We look for the biaxial strain in the plane normal to [001] at which WSi2 (I4/mmm) has a pressure of 18.7 GPa, within 0.1 GPa. The runs use r2SCAN in the unnamed plane-wave code. The available settings are -4.54, -4.47, +0.51, +1.28, +4.1 and +4.36 %. No other settings can be run.

A first calculation at +4.36 % returns −12.9 GPa. Because stretching a crystal lowers the pressure in it, a result that is too low calls for a move toward +0.51 %. That run gives −1.8 GPa. A straight line through the last two points gives about −6.600 %. The nearest available setting is −4.54 %. It yields 19.0 GPa. A linear estimate from the last two runs points to about −4.467 %. We run the nearest setting, −4.47 %, and get 18.7 GPa. The result meets the tolerance. We stop here.